We want the share of As replaced by P that brings the density of BeGeAs2 (R3m) to 4.71 g/cm³, give or take 0.07 g/cm³. Calculations with PET-OMat-S, run in UPET, are used to find it. We can run at 0, 25, 50, 75 and 100 % and at no other settings.

At 50 % the calculation returns 4.09 g/cm³. That is too low, and one run does not show which way to go, so a second run is made at 0 %. It gives 4.71 g/cm³. Inside the tolerance, so no further runs are needed. Two runs in all.